How I picked one of the crystals of space group Fm-3m that contain chlorine for its mean nearest-neighbour distance

The question is which of 12 crystals of space group Fm-3m that contain chlorine has a mean nearest-neighbour distance of 2.5088 Å, within 0.0200 Å. I calculated the mean nearest-neighbour distance one candidate at a time with PBE in Quantum ESPRESSO. The table below gives the known mean atomic mass of each candidate.

```
candidate,mean atomic mass (u)
Cs2AgSbCl6,70.81
K2InAgCl6,51.36
Li6CuCl8,25.92
Cs2AgAsCl6,66.13
Cs2RbLaCl6,70.29
Rb2PdCl6,54.45
LiScAg2Cl6,48.03
K2LuAgCl6,57.37
Cs2InBiCl6,80.23
Li6ZnCl8,26.04
Cs2LiLaCl6,62.44
Cs2AgBiCl6,79.54
```

In earlier results for crystals of space group Fm-3m that contain chlorine, the ones with a higher mean atomic mass mostly had a larger mean nearest-neighbour distance, which is what I used here.

For Cs2AgSbCl6, my first candidate, the mean nearest-neighbour distance is 2.9160 Å.

Since the value is too high, the next choice is Li6ZnCl8, whose mean atomic mass is lower at 26.04 u. The result is 2.5351 Å.

With the value too high, the next candidate is Li6CuCl8, with a lower mean atomic mass (25.92 u). It yields 2.5186 Å.

So this crystal is the answer, after three runs.